Data for ScTeCl (single layer): minimum optical phonon frequency against biaxial strain in its plane

At which biaxial strain in its plane does the minimum optical phonon frequency of ScTeCl (single layer) reach 119.6 cm⁻¹, within 0.5 cm⁻¹? This is determined by calculations with PBEsol in SIESTA. No settings other than 0, +1, +2 and +3 % were considered in the calculations.

First, a run at +1 % is performed, giving 123.6 cm⁻¹. The value is too high. Since one run does not show which way to go, a second run is made at +3 %. It gives 116.8 cm⁻¹. By a linear estimate from the last two runs, the target lies at about +2.2 %. The run is made at the nearest available setting, +2 %, and gives 119.8 cm⁻¹. The target 119.6 cm⁻¹ is thereby reached within the tolerance, and no further runs were made.